Target: a Grüneisen parameter of 2.2 (tolerance 0.1) among 8 crystals of space group Pm-3m that contain tellurium. I run PBEsol in Quantum ESPRESSO on one candidate after another.

Table of Debye temperature for the candidates, taken from earlier calculations:

```
candidate,elastic Debye temperature (K)
Ca4Te3Se,266.91
Ba4TeS3,228.75
Ca4TeS3,377.26
La4PTe3,233.95
Sn3PbTe4,215.99
SnPb3Te4,194.86
Sr4TeS3,290.73
Li8Te3S,313.25
```

I go by a trend from earlier results for crystals of space group Pm-3m that contain tellurium: the ones with a higher Debye temperature mostly have a smaller Grüneisen parameter.

First candidate: Ca4TeS3. Its Grüneisen parameter comes out as 1.7. Too low, so next a crystal with a lower Debye temperature: Sr4TeS3, at 290.73 K. It gives 1.6. Sr4TeS3 does not follow the guide: its result is further off. So Debye temperature is not the only thing that matters, and I continue. Since the value is too low, I pick SnPb3Te4, whose Debye temperature is lower at 194.86 K. Result: 2.4. The linear estimate from the last two results is a Debye temperature of roughly 218.83 K. The closest remaining candidate is Sn3PbTe4, at 215.99 K. Result: 2.2. This is the crystal sought. Search finished after four runs.